Targeting a prescribed bulk modulus of Al7Ni5Pt2 (P2/m) via the share of Ni replaced by Co

Calculations with SevenNet-l3i5 (SevenNet 0.13.0) are used to find the share of Ni replaced by Co that brings the bulk modulus of Al7Ni5Pt2 (P2/m) to 178 GPa, within 1 GPa. Calculations are available only at the following settings: 0, 60, 80 and 100 %.

The first setting, 80 %, yields 188 GPa. Too high. To determine the trend, a second run is made at 60 %, yielding 178 GPa. With this result inside the tolerance, the search concludes after two runs.